A search of crystals of two elements for a given minimum direct gap

The target is a minimum direct gap of 1.5 eV, within 0.2 eV, among 15 crystals of two elements. Calculations with PBE+D3 in CP2K were done for one candidate at a time. The geometries come from an earlier relaxation with PBEsol. The mean atomic mass of each candidate is already known and is listed in the table below.

<table>
<tr><th>candidate</th><th>mean atomic mass (u)</th></tr>
<tr><td>SnO2 (Pbca)</td><td>50.2</td></tr>
<tr><td>SiC (P3m1)</td><td>20.0</td></tr>
<tr><td>Si3N4 (I-43d)</td><td>20.0</td></tr>
<tr><td>SiO2 (I4/mmm)</td><td>20.0</td></tr>
<tr><td>BaCl2 (Pnma)</td><td>69.4</td></tr>
<tr><td>Ga2O3 (R-3c)</td><td>37.5</td></tr>
<tr><td>Si3N4 (P31c)</td><td>20.0</td></tr>
<tr><td>Cu2O (R-3m)</td><td>47.7</td></tr>
<tr><td>Ga2S3 (R-3c)</td><td>47.1</td></tr>
<tr><td>Ag2S (Pn-3m)</td><td>82.6</td></tr>
<tr><td>GaP (zinc blende)</td><td>50.3</td></tr>
<tr><td>CdAs (Pbca)</td><td>93.7</td></tr>
<tr><td>Al2O3 (R-3c)</td><td>20.4</td></tr>
<tr><td>SnSe2 (Fd-3m)</td><td>92.2</td></tr>
<tr><td>SiC (R3m)</td><td>20.0</td></tr>
</table>

Earlier results for crystals of two elements show that those with a higher mean atomic mass mostly have a smaller minimum direct gap, and this was used to guide the choice of candidates.

The first candidate is GaP, and its minimum direct gap comes out as 1.9 eV. As this is too high, a crystal with a higher mean atomic mass was needed, and BaCl2, at 69.4 u, gives 5.0 eV. The rule of thumb does not work for BaCl2, whose result moved away from the target. The mean atomic mass is evidently not the whole story, and the search goes on. Since the result is too high, I moved to CdAs, whose mean atomic mass is higher at 93.7 u, and this gives 0.4 eV. A linear estimate based on the last two results suggests a mean atomic mass of about 87.9 u. Of the remaining crystals, SnSe2 (92.2 u) lies nearest to this, and its result is 0.4 eV. Since the result is too low, I moved to Ag2S, whose mean atomic mass is lower at 82.6 u, and this gives 1.6 eV. As this falls within the tolerance, this crystal is the one sought, and no further crystals were examined.